Question: which of these 10 crystals of space group C2/m reaches a formation energy of -2.364 eV/atom, within 0.090 eV/atom? We answer it with PBEsol+D3(BJ) in SIESTA 5.4.2, one candidate per run.

The table below shows the mean nearest-neighbour distance for each candidate. These values come from earlier calculations.

| candidate | mean nearest-neighbour distance (Å) |
|---|---|
| Bi4AsTe4Br | 3.04 |
| Al2O3 | 1.79 |
| CsAg3S2 | 2.64 |
| BiSbTe2Se | 3.00 |
| CsCu3S2 | 2.44 |
| Bi4AsSe4Br | 2.89 |
| In2Ge2O7 | 1.84 |
| In2Si2O7 | 1.73 |
| Ga2O3 | 1.87 |
| ZnCdCl4 | 2.50 |

Earlier results for crystals of space group C2/m show a pattern. Those with a larger mean nearest-neighbour distance mostly have a higher formation energy. This guides our choice. The search begins with BiSbTe2Se, which gives -0.255 eV/atom. This is too high. So we pick a crystal with a smaller mean nearest-neighbour distance: Ga2O3, with 1.87 Å. It gives -1.990 eV/atom. The result is too high. Next comes a crystal with a smaller mean nearest-neighbour distance. We take In2Si2O7 (1.73 Å) and get -2.385 eV/atom. The search ends here, after three runs. This is the crystal we looked for.